Calculations with SevenNet-l3i5 in SevenNet, carried out for one candidate at a time, are used to find which of 11 crystals of three elements has an elastic constant C11 of 88.8 GPa within 10.0 GPa.

Each candidate's mean nearest-neighbour distance has been determined in earlier calculations. The values are as follows.

| candidate | mean nearest-neighbour distance (Å) |
|---|---|
| Au2C3I (R-3m) | 2.093 |
| AlBP2 (R3m) | 2.057 |
| PdIrGe (P-62m) | 2.531 |
| Zn2FeSi (Heusler) | 2.640 |
| K5LiSe3 (P-62m) | 2.954 |
| Al3CuRh (P-3m1) | 2.478 |
| KCuAs (P6_3/mmc) | 2.760 |
| Al3Te2S (P-3m1) | 2.753 |
| Ta2MnFe (P4/mmm) | 2.622 |
| Sc2Zr2O7 (Fd-3m) | 2.129 |
| Ta6CuAu (Pm-3) | 2.655 |

Among crystals of three elements, a larger mean nearest-neighbour distance has in earlier results mostly gone together with a lower elastic constant C11, and the selection follows this relation. The search begins with Ta6CuAu, whose elastic constant C11 comes out as 297.0 GPa. A result above the target calls for a crystal with a larger mean nearest-neighbour distance. The next candidate, K5LiSe3 (2.954 Å), gives 34.8 GPa. Since the result is too low, KCuAs is chosen next for its smaller mean nearest-neighbour distance (2.760 Å). Its calculation yields 69.7 GPa. The value lies below the target. The search therefore moves to Al3Te2S, with a smaller mean nearest-neighbour distance of 2.753 Å, and obtains 92.9 GPa. This crystal thus meets the target of 88.8 GPa within the tolerance and ends the search after four runs.